Goal: find the biaxial strain in the (001) plane at which the volume per atom of Si3Ge3N8 (Pm) reaches 11.98 Å³, within 0.04 Å³. Calculations with PET-OMat-S in UPET 0.3.1 answer this. Calculations are available at -2.4, -1.2, 0, +1.2 and +2.4 % and at no other settings.

First run at 0 % gives 11.62 Å³. Next run: +2.4 %, chosen because the value is too low and stretching a crystal usually gives it more volume. It gives 11.97 Å³. Close enough to 11.98 Å³, and the search stops here.